## Screening point defects in crystals that contain nitrogen for a target defect formation energy

The search covers 14 point defects in crystals that contain nitrogen for a defect formation energy of 2.9 eV ± 0.2 eV. Each candidate is calculated separately with PET-OMAD-S in UPET 0.3.1.

The table lists the outward shift of the neighbours of every candidate, taken from earlier calculations.

```
candidate	crystal structure	defect	mean outward shift of neighbours (Å)
HfTi2N3	P-3m1	Hf vacancy, cell of 47 atoms	0.1
ZrHfN2	I4_1/amd	N vacancy, cell of 31 atoms	0.0
Ta3Nb5N8	Pm	N vacancy (site 3 of 4), cell of 31 atoms	0.0
ZrHfN	Pmn2_1	Zr vacancy, cell of 23 atoms	0.1
Sc3Ga2InN6	Cm	N vacancy (site 2 of 6), cell of 23 atoms	0.0
ZrHf3Ti2N6	C2/m	Ti-on-Hf antisite (site 1 of 2), cell of 24 atoms	0.0
AlGaAsN	R3m	N vacancy, cell of 27 atoms	-0.2
TaN	NiAs type	Ta vacancy, cell of 35 atoms	0.1
Ga8As7N	R3	N-on-As antisite (site 2 of 3), cell of 32 atoms	-0.4
Sc3In2N5	C2/m	Sc-on-In antisite, cell of 30 atoms	-0.1
TaNbN2	Pmm2	Nb vacancy (site 1 of 2), cell of 23 atoms	0.1
Sc3AlN4	C2/m	Sc vacancy (site 2 of 3), cell of 47 atoms	0.1
Zr4HfCN4	R-3m	Zr vacancy (next to 6 N), cell of 29 atoms	0.1
Nb2CN	P-3m1	C-on-N antisite, cell of 36 atoms	0.0
```

For point defects in crystals that contain nitrogen, earlier results link a larger outward shift of the neighbours to a higher defect formation energy in most cases. This trend guides which candidate comes next. First run: the N-on-As antisite in Ga8As7N, giving 0.0 eV. The value is too low. The Sc-on-In antisite in Sc3In2N5, whose outward shift of the neighbours is larger at -0.1 Å, gives -4.6 eV. The rule of thumb fails for the Sc-on-In antisite in Sc3In2N5: its result is further from the target. Factors besides outward shift of the neighbours play a part. The Hf vacancy in HfTi2N3 follows, chosen for its larger outward shift of the neighbours of 0.1 Å. Result: 2.8 eV. The result lies within the tolerance, so the search stops at this crystal.